## Target transverse strain for HfTiN (Pmn2_1), varying the strain along [010] under uniaxial stress

Target: a transverse strain of -0.30 % for HfTiN (Pmn2_1), within 0.07 %, to be reached by adjusting the strain along [010] under uniaxial stress. Runs use r2SCAN in VASP 6.6.1. Possible settings: -1.6, -0.8, +0.8 and +1.6 % only.

A first calculation at -0.8 % yields 0.34 %.

A crystal that is stretched in one direction usually shrinks across it. With the current value too high, that points to +1.6 %, which gives -0.65 %.

Drawing a straight line through the last two results puts the target near +0.75 %. Next run at +0.8 %, the nearest available, gives -0.34 %.

Target reached within the tolerance after three runs, so no further runs are needed.